Search among crystals that contain mercury for a crystal with a set Young's modulus

It is to be found which of 15 crystals that contain mercury reaches a Young's modulus of 51 GPa to within 1 GPa. For this, PET-OMat-S+D3(BJ) calculations in UPET are run on one candidate at a time.

Earlier calculations provide the mean nearest-neighbour distance of every candidate, as shown below.

| candidate | structure | mean nearest-neighbour distance (Å) |
|---|---|---|
| CdHgBr2Cl2 | P2_1/m | 2.7051 |
| HgCdTe2 | P3m1 | 2.8296 |
| ZnHgSe2 | Cm | 2.5114 |
| ZnHg2S3 | I-4m2 | 2.4532 |
| Hg2TeSe | R3m | 2.7160 |
| Hg2SeS | Pmc2_1 | 2.5942 |
| Hg4Te3Se | Cm | 2.7622 |
| Cd3HgTe2SeS | Cm | 2.6380 |
| CdHgI4 | P-4m2 | 2.8281 |
| Cd4HgTeSe4 | Cm | 2.6671 |
| Mg3HgSe4 | P-43m | 2.5756 |
| CdCu4HgSi2Se8 | Pm | 2.3689 |
| MgCdHg2SeS3 | Pm | 2.5149 |
| HgSnS3 | R-3 | 2.5065 |
| Cu2HgSiTe4 | Aem2 | 2.5748 |

Among crystals that contain mercury, a larger mean nearest-neighbour distance has mostly been found together with a lower Young's modulus in earlier results. The choice of the next candidate is guided by this.

A first calculation was made for HgCdTe2, giving 34 GPa. Since the result was too low, Cd3HgTe2SeS was chosen next for its smaller mean nearest-neighbour distance of 2.6380 Å. A value of 36 GPa was obtained. The value is too low. The search moves to a smaller mean nearest-neighbour distance. For ZnHg2S3, with 2.4532 Å, the result is 52 GPa. With this result, the crystal sought is identified, and the search is stopped.